Finding a target surface energy among films with (10-10) faces

Which of 15 films with (10-10) faces has a surface energy of 2.567 J/m², within 0.100 J/m²? We calculate the surface energy for one candidate at a time with PBE in Quantum ESPRESSO.

The following table lists the mean nearest-neighbour distance for each candidate, taken from earlier calculations.

| candidate | crystal structure | film | mean nearest-neighbour distance (Å) |
|---|---|---|---|
| La3ScIn2(10-10) | P-3m1 | 19.2 Å | 3.26 |
| Nb2C(10-10) | CdI2 type | 10.9 Å | 2.16 |
| Al2InN3(10-10) | P-3m1 | 10.5 Å | 1.97 |
| Ti(10-10) | P6/mmm | 18.5 Å | 2.67 |
| GaSe(10-10) | NiAs type | 13.3 Å | 2.71 |
| CoRh(10-10) | R-3m | 4.6 Å | 2.46 |
| TaN(10-10) | P-62m | 16.6 Å | 2.09 |
| LaCl3(10-10) | P6_3/m | 13.2 Å | 2.94 |
| Zn(10-10) | hcp | 11.5 Å | 2.66 |
| TiSiC2(10-10) | P6_3mc | 8.4 Å | 1.91 |
| CoCu(10-10) | NiAs type | 6.5 Å | 2.44 |
| HfTi2N3(10-10) | P-3m1 | 5.4 Å | 1.96 |
| NbN(10-10) | NiAs type | 5.2 Å | 2.13 |
| HfN(10-10) | NiAs type | 13.6 Å | 2.24 |
| FeNi(10-10) | R-3m | 5.8 Å | 2.45 |

The search draws on earlier results for films with (10-10) faces, which show that a larger mean nearest-neighbour distance mostly comes with a lower surface energy.

1. First, we calculate LaCl3(10-10) and obtain 0.115 J/m².
2. This is too low, so the next candidate has a smaller mean nearest-neighbour distance: HfTi2N3(10-10), at 1.96 Å. It gives 2.571 J/m².

After two runs, HfTi2N3(10-10) reaches 2.571 J/m² and so meets the target of 2.567 J/m².